# Finding a crystal with a wanted effective hole mass among crystals of space group I4mm

In this example, the question is which of 12 crystals of space group I4mm has an effective hole mass of 1.48 mₑ, within 0.06 mₑ. We calculate the effective hole mass for one candidate at a time, using PBE in VASP 6.6.1. Since the minimum direct gap of each candidate was calculated earlier, we can list it right away:

```
candidate     minimum direct gap (eV)
SrScGaO4                         3.43
Sc2AlGa2N5                       0.38
Ge5Te2SeS2                       0.54
ZnPb4Se4S                        0.81
CaLaAlO4                         3.46
CaYGaO4                          4.23
Cs2InBiBrCl5                     1.42
YScInN3                          0.69
SnPb4SeS4                        0.38
Sr2CaHf2O7                       3.88
Na6PbO5                          1.08
Y2AlGa2N5                        0.45
```

What do earlier results for crystals of space group I4mm tell us? Mostly, a larger minimum direct gap goes together with a larger effective hole mass, and we will let this guide the choice.

To start, we calculate Cs2InBiBrCl5 and obtain 0.19 mₑ. Because the result is too low, we choose CaLaAlO4, whose minimum direct gap of 3.46 eV is larger. Its result is 1.40 mₑ. That falls short, so the next candidate is Sr2CaHf2O7, with a larger minimum direct gap of 3.88 eV. Its result is 1.39 mₑ. This time the rule of thumb did not hold: Sr2CaHf2O7 took us further from the target. Clearly the minimum direct gap is not the only factor, so we go on. Because the result is too low, we choose CaYGaO4, whose minimum direct gap of 4.23 eV is larger. Its result is 1.44 mₑ. Here we have found the crystal we wanted, after four runs.